At which biaxial strain in the (001) plane does W2Mo2Se7S (Pm) have a band gap of 1.09 eV? We accept a deviation of 0.02 eV. The calculations use HSE06@PBE in GPAW. The crystal structures were relaxed beforehand with another method, r2SCAN+D3(BJ). You can run the calculation at 0, +1.5, +3 and +4.5 %, but at no other setting.

At 0 %, the first run gives 1.34 eV.
Our first run took an end setting. The value came out too high. So we can only move in one direction. We try +3 % and get 1.10 eV.
This is within the tolerance, so the search ends.